Which share of As replaced by P gives Al2SbAs (P-4m2) a band gap of 1.26 eV, within 0.01 eV? Runs with HSE06 in VASP 6.6.1 settle the question. Relaxation of the crystal structures was done first, with PBEsol. Calculations are available only at the following settings: 0, 25, 50, 75 and 100 %.

The first run, at 0 %, gives 1.39 eV. Because the first setting lay at the limit of the range and the value came out too high, only one side is left to search. The run at 50 % gives 1.33 eV. Still short of the target, the next run goes further, to 100 %, and yields 1.26 eV. The target of 1.26 eV is thus met within the tolerance, and the search stops here.